## Tuning the volume per atom of BaScIr6Si4 (P6/mmm) by pressure

I searched for the pressure that gave BaScIr6Si4 (P6/mmm) a volume per atom of 16.4 Å³ within 0.1 Å³, calculating each setting with PET-OMat-S in UPET. Only the settings 0, 3, 6 and 12 GPa were available for runs, so I could not check anything in between.

My first run was at 0 GPa. It gave 16.9 Å³.
Since pressure lowers the volume per atom and the current value was too high, the next run went to 3 GPa. That run gave 16.7 Å³.
The last two runs, joined by a straight line, pointed to about 7.5 GPa. The closest setting I could use was 6 GPa, and it gave 16.4 Å³.
That was within the tolerance of the target, so the search stopped there.